For CsSn2Cl5 (I4/mcm), we ask which biaxial strain in the (001) plane gives a mean nearest-neighbour distance of 2.7822 Å, with a tolerance of 0.0005 Å, and answer it with PET-OMat-S runs in UPET 0.3.1. Runs can be performed at -1, 0, +1 and +2 %, but not at any intermediate setting.

Starting at 0 %, we obtain 2.7858 Å. The value is above the target. A second run at -1 % is needed to find the direction, and gives 2.7897 Å. Fitting a straight line to the last two runs gives about +0.9 %. Running at +1 %, the nearest setting, yields 2.7822 Å. This is within the tolerance, so the search ends here after three runs.